Finding a crystal with the right substitution energy among gold-doped crystals

The task is to pick, from 11 gold-doped crystals, the one whose substitution energy is 2.058 eV within 0.100 eV. We work through the candidates one by one, using r2SCAN in VASP 6.6.1.

Before we start, it helps to look at the distance to the site's neighbours of each candidate, which is known from earlier calculations.

\begin{tabular}{lrrr}
\hline
candidate & crystal structure & defect & mean distance to neighbours (Å) \\
\hline
SrCu2As2 & I4/mmm & Au-doped, cell of 25 atoms & 2.63 \\
Mg & fcc & Au-doped, cell of 27 atoms & 3.07 \\
In2Pt & antifluorite & Au-doped, cell of 24 atoms & 2.84 \\
Pt & hcp & Au-doped, cell of 36 atoms & 2.82 \\
CoIrSi4 & P4/mmm & Au-doped, cell of 24 atoms & 2.54 \\
Li2InNi & F-43m & Au-doped, cell of 32 atoms & 2.65 \\
SrZn2P2 & P-3m1 & Au-doped, cell of 30 atoms & 2.58 \\
InCu2Ag3 & P-6m2 & Au-doped, cell of 24 atoms & 2.92 \\
PdTe & NiAs type & Au-doped, cell of 32 atoms & 2.89 \\
BeTeO4 & I-4 & Au-doped, cell of 30 atoms & 2.11 \\
Zn2Cd4Se5S & P3m1 & Au-doped, cell of 36 atoms & 2.61 \\
\hline
\end{tabular}

Among gold-doped crystals, earlier results show that the substitution energy is mostly lower when the distance to the site's neighbours is larger. This guides our choice of candidate. Our first calculation is for Au-doped PdTe, with a result of 0.910 eV. We are below the target, so we go to Au-doped Pt, whose distance to the site's neighbours of 2.82 Å is smaller. This gives 0.298 eV. This is a reminder that a rule of thumb can fail: Au-doped Pt took us further from the target. The distance to the site's neighbours is not the only factor, so we keep searching. Since the value falls short, we look for a smaller distance to the site's neighbours. Au-doped SrCu2As2 has 2.63 Å, and its result is 0.291 eV. The result for Au-doped SrCu2As2 moved away from the target, against the rule of thumb. So the distance to the site's neighbours is not all that counts, and we go on with the search. To bring the value up toward the target, we try Au-doped CoIrSi4, with a smaller distance to the site's neighbours of 2.54 Å. The result is 2.042 eV. This crystal matches the target closely enough, and the search is complete.